At which biaxial strain in the (0001) plane does the density of Cs2ZrZn3F12 (R-3m) come to 4.420 g/cm³, within 0.010 g/cm³? Calculations with LDA in CP2K answer this. No values are stored for settings other than 0, +1.2, +2.4 and +3.6 %.

The search opens with a run at 0 %, which gives 4.492 g/cm³. It is known that stretching a crystal usually lowers its density. With the current value too high, the next setting is +2.4 %, and it gives 4.359 g/cm³.

The last two runs, joined by a straight line, point to about +1.3 %. The nearest setting available is +1.2 %, and it gives 4.424 g/cm³. The run at +1.2 % meets the target with 4.424 g/cm³. In total, three runs were needed.